### Finding the pressure that gives Pb5Te4S (I4/mmm) the wanted lattice parameter a

The task is to find out at which pressure the lattice parameter a of Pb5Te4S (I4/mmm) equals 4.39 Å, within 0.01 Å, using calculations with PBEsol in VASP 6.6.1. For this question, the runs are limited to 0, 1, 2, 3 and 4 GPa. Other settings cannot be computed here.

At 0 GPa, the first calculation gives 4.50 Å. Our result is too high, so we need to move the setting. We know that pressure usually shortens the lattice parameters. That points us to 2 GPa, which gives 4.44 Å. A linear estimate based on the last two runs points to about 3.7 GPa. At 4 GPa, the nearest available setting, the result is 4.39 Å. We have hit the target of 4.39 Å closely enough, so no more runs are needed. In total the search took three runs.